Among 16 films that contain nickel, the target is a density of states near the Fermi level of 0.502 states/eV per atom to within 0.060 states/eV per atom. Calculations use PBEsol in the unnamed plane-wave code and treat one candidate at a time.

For each candidate, the mean nearest-neighbour distance is known from earlier calculations:

```
candidate            crystal structure                     film  mean nearest-neighbour distance (Å)
Fe6Co5Ni(010)                     Cmmm                    5.9 Å                               2.3823
Ni6CuPt(111)                         –   8 Å, Pt at the surface                               2.4534
Ni3Pd(110)                        Pmmm                    6.2 Å                               2.4395
BeNi(110)                    CsCl type                    9.1 Å                               2.2147
FeNi2Pt2(10-11)                   R-3m                    6.9 Å                               2.4501
Mn5Ni2Pd3Ge5(10-10)                  –  10 Å, Ni at the surface                               2.4616
Ni5P8S2(001)                         –   14 Å, S at the surface                               2.1934
Ni3Sn4(001)                       C2/m                    5.0 Å                               2.5242
NiPdSiGe(010)                   P2_1/m                    6.9 Å                               2.2935
Ni4SiGe(010)                    Pmn2_1                   15.0 Å                               2.3100
Ni4Pd2Pt3(001)                       –  12 Å, Pd at the surface                               2.5627
Ni4PdPt2(11-20)                    R3m                    4.0 Å                               2.4127
HfNi3(0001)                       R-3m                    6.3 Å                               2.5505
HfNiSi2(100)                    Pmn2_1                    7.7 Å                               2.4054
NiPd(001)                         C2/m                   13.0 Å                               2.5019
Ni4PtSi5(001)                        –  14 Å, Pt at the surface                               2.2763
```

Within films that contain nickel, earlier results link a larger mean nearest-neighbour distance to a higher density of states near the Fermi level in most cases. Candidates are chosen with this in mind. For FeNi2Pt2(10-11), the first candidate, the density of states near the Fermi level comes out at 1.443 states/eV per atom. The result exceeds the target. Moving to a smaller mean nearest-neighbour distance, we take NiPdSiGe(010) (2.2935 Å), which gives 0.475 states/eV per atom. This value matches the target of 0.502 states/eV per atom within the tolerance, so the search ends with this crystal.